The aim is to find the biaxial strain in the (110) plane that brings the density of YSc2N3 (I4/mmm) to 4.97 g/cm³, within 0.01 g/cm³. This is done by a sequence of calculations with PBEsol in Quantum ESPRESSO. The settings open to calculation are restricted to -2.25, -1.5, -0.75 and 0 %.

The search is begun at -2.25 %, where 5.15 g/cm³ is obtained. Because the current result is too high and stretching a crystal usually lowers its density, the search proceeds to -1.5 %. The value found there is 5.09 g/cm³. A linear estimate from the last two runs places the target at about 0.00 %. The run is therefore made at 0 %, the nearest available setting, and yields 4.97 g/cm³. This is within the tolerance, and the search ends.